An effective electron mass of 0.19 mₑ, to within 0.01 mₑ, is wanted from among 10 crystals that contain zinc. The effective electron mass is worked out in Quantum ESPRESSO with PBE, one crystal at a time. From earlier calculations, the candidates have the following values of minimum direct gap.

| candidate | structure | minimum direct gap (eV) |
|---|---|---|
| Zn2CdSe2S | Cm | 0.94 |
| MgZn4CdO6 | P3m1 | 0.39 |
| Zn2SiGeN4 | Pc | 2.47 |
| Sc2ZnO4 | spinel | 3.00 |
| ZnSiN2 | P3m1 | 0.67 |
| MgZn3S4 | Cm | 2.26 |
| Zn5Te2SeS2 | I-4m2 | 0.91 |
| Sc2Zn2O5 | P6_3/mmc | 2.49 |
| Zn4BeSe5 | I-4m2 | 1.50 |
| ZnCdC2S6 | R-3 | 1.21 |

Earlier results for crystals that contain zinc show that those with a larger minimum direct gap mostly have a larger effective electron mass. This guides the choice here, though the rule is drawn from crystals that contain zinc only. Zn2CdSe2S is calculated first and gives 0.10 mₑ. Below the target, so the search moves to a larger minimum direct gap. Zn4BeSe5, with 1.50 eV, gives 0.12 mₑ. Too low. The next candidate should have a larger minimum direct gap, so MgZn3S4 (2.26 eV) is tried. It gives 0.19 mₑ. That result meets the target of 0.19 mₑ, and the search stops after three runs.